**Worked problem: a target formation energy among crystals that contain molybdenum**

The task is to find, among 11 crystals that contain molybdenum, one with a formation energy of -0.326 eV/atom within 0.080 eV/atom. Each candidate is calculated in turn with LDA in SIESTA. Earlier calculations give the following values of mean nearest-neighbour distance for the candidates.

| candidate | structure | mean nearest-neighbour distance (Å) |
|---|---|---|
| TaMoSe4 | P2/m | 2.5571 |
| W2MoSi6 | I4/mmm | 2.5812 |
| TiAlMoC | P-3m1 | 2.2516 |
| Mo2AlC | P-6m2 | 2.2974 |
| ReMoSe3S | P3m1 | 2.4750 |
| PtMo | Pmma | 2.7044 |
| WMoO5 | Amm2 | 1.8874 |
| HfTi2MoC4 | C2/m | 2.1523 |
| HfMoO4 | P2_1 | 2.0256 |
| WMoTe3S | Imm2 | 2.6083 |
| MoTeSe | P6_3mc | 2.5986 |

Guide for the choice: in earlier results for crystals that contain molybdenum, the formation energy is mostly higher where the mean nearest-neighbour distance is larger. Starting with MoTeSe, the result is -0.435 eV/atom. Since the value is too low, the search moves to a larger mean nearest-neighbour distance. The choice is WMoTe3S (2.6083 Å), which gives -0.308 eV/atom. That matches the target of -0.326 eV/atom, and the search stops after two runs.